## Finding a crystal with a chosen ionisation energy among films with (010) faces

We search 13 films with (010) faces for an ionisation energy of 7.358 eV, within 0.100 eV, calculating one candidate at a time with WC in SIESTA 5.4.2. We take the crystal structures as relaxed beforehand with PBE, and compute everything here on top of them. Earlier calculations tell us the band gap of all the candidates. Let us write them down.

| candidate | crystal structure | film | band gap (eV) |
|---|---|---|---|
| ZrHfO4(010) | Cmmm | 6.9 Å | 3.5 |
| BaAl2Si2(010) | Pnma | 8.5 Å | 0.4 |
| Si2Sn(010) | Imm2 | 18.6 Å, H-capped | 0.4 |
| Ga3AlN4(010) | Cm | 8.0 Å | 1.9 |
| Ge2N2O(010) | Cmc2_1 | 5.8 Å | 1.4 |
| AlInCu2O4(010) | C2/m | 6.2 Å | 0.5 |
| YSc3Ga2In3N9(010) | – | 7 Å, Ga at the surface | 0.3 |
| Ge2SnTe2S(010) | Cm | 8.4 Å | 0.8 |
| K2SiPbTe4(010) | C2/m | 6.3 Å | 0.2 |
| YSc3Al2In3N9(010) | – | 7 Å, Al at the surface | 0.8 |
| ZrGeO4(010) | P2_1/m | 7.4 Å | 3.2 |
| SiGe5(010) | Imm2 | 6.1 Å, H-capped | 1.3 |
| Bi4PClO4(010) | C2/m | 7.8 Å | 1.0 |

Here the band gap helps us. For films with (010) faces, earlier results show that a larger band gap mostly means a higher ionisation energy, so we pick candidates accordingly.

1. First up is Bi4PClO4(010). It comes out at 4.481 eV.
2. That is too low, so we pick a crystal with a larger band gap: ZrHfO4(010), at 3.5 eV, which gives 7.318 eV.

Here we find it: this is the crystal we are after.